## Steering the electron affinity of GaCuSe2 (I-42d) with the thickness of a film with (110) faces

The electron affinity of GaCuSe2 (I-42d) should come to 4.19 eV, within 0.02 eV. The question is which thickness of a film with (110) faces achieves this, and PBE+U calculations in the unnamed code settle it. The calculations could be run only at 4, 6, 8 and 10 Å.

A first run at 4 Å returns 3.83 eV. The first result, from an end of the range, was too low. All remaining settings lie on one side of it. The next choice is 6 Å. That run returns 4.13 eV. The step helped, but it fell short. We go further, to 10 Å. There the value is 4.29 eV. The target is caught between 6 Å and 10 Å. So we run at 8 Å, inside that range. It yields 4.20 eV. This meets the target closely enough, and the search ends.